The in-plane stress of Si2GeN4 (P2_1/m) is to be brought to -2.42 GPa, within 0.50 GPa. The required biaxial strain in the (010) plane is found by runs with PET-OMat-S, done in UPET 0.3.1. Only the settings -1, -0.5, +0.5 and +1 % are available for runs.

At -1 %, a first value of -4.73 GPa is obtained.

-0.5 % is chosen next. The reason is that the current value is too low and more stretching needs more tensile stress. The run at -0.5 % gives -2.26 GPa.

The result is close enough to -2.42 GPa, and the search is complete.